This brief searches 11 crystals that contain rhenium for one whose density is 9.4 g/cm³, to within 0.1 g/cm³. Each candidate is calculated in turn with rev-vdW-DF2, using VASP. Each candidate is listed here with its mean atomic mass, which needs no new calculation.

```json
[
  {"candidate": "ReSnTe2S2", "structure": "P3m1", "mean atomic mass (u)": 104.04},
  {"candidate": "ReSnTe2S2", "structure": "P-6m2", "mean atomic mass (u)": 104.04},
  {"candidate": "HfReSe2S2", "structure": "P-6m2", "mean atomic mass (u)": 97.79},
  {"candidate": "VReSe2S2", "structure": "P-6m2", "mean atomic mass (u)": 76.54},
  {"candidate": "PtReSe4", "structure": "P2/m", "mean atomic mass (u)": 116.20},
  {"candidate": "NbReMo2S8", "structure": "Pmm2", "mean atomic mass (u)": 60.62},
  {"candidate": "ReSnS4", "structure": "P3m1", "mean atomic mass (u)": 72.19},
  {"candidate": "ReW2MoTe8", "structure": "Pmm2", "mean atomic mass (u)": 139.22},
  {"candidate": "Re4Te7Se", "structure": "P3m1", "mean atomic mass (u)": 143.08},
  {"candidate": "ReMo3S8", "structure": "Imm2", "mean atomic mass (u)": 60.88},
  {"candidate": "Re2SeS3", "structure": "P3m1", "mean atomic mass (u)": 91.26}
]
```

Within crystals that contain rhenium, those with a higher mean atomic mass have mostly shown a higher density in earlier results, and this guides the search.

1. We start with Re2SeS3, which gives 8.4 g/cm³.
2. The result lies below the target. The next candidate therefore has a higher mean atomic mass: PtReSe4, at 116.20 u, which gives 9.3 g/cm³.

The result is close enough to 9.4 g/cm³, so this crystal is the one the search was looking for.